Finding the pressure that gives CuBiF4 (R-3m) the wanted band gap

This page tracks a search: what pressure brings the band gap of CuBiF4 (R-3m) to 0.933 eV, to within 0.004 eV? The calculations use WC in GPAW 26.7.0. All structures come from a prior relaxation with r2SCAN. We can run the calculations only at 0, 2.5, 5, 7.5 and 10 GPa.

Our first run uses 0 GPa and returns 0.814 eV. We begin at the edge of the range and get a value that is too low. This leaves one direction open, so we continue with 2.5 GPa and obtain 0.897 eV.

The direction is right but the step falls short. A run at 7.5 GPa gives 0.932 eV. This meets the target of 0.933 eV within the tolerance, which ends the search after three runs.